### A worked example: biaxial strain in the (0001) plane and the isotopically pure lattice thermal conductivity at 300 K of AlGa2N3 (P3m1)

Here we search for one setting. What biaxial strain in the (0001) plane brings the isotopically pure lattice thermal conductivity at 300 K of AlGa2N3 (P3m1) to 156.0 W/(m K)? We accept any result within 2.0 W/(m K). The runs use VASP with PBEsol. Our choice is limited to -1, 0, +1 and +2 %. Any other setting is outside what we can compute.

First try: 0 %. This gives 142.3 W/(m K). Too low. We need a second point to see which way the value moves. At -1 % it is 156.2 W/(m K). This is within the tolerance, and the search ends. In total we made two runs. Between the runs, interpolation places exactly 156.0 W/(m K) near -0.99 %.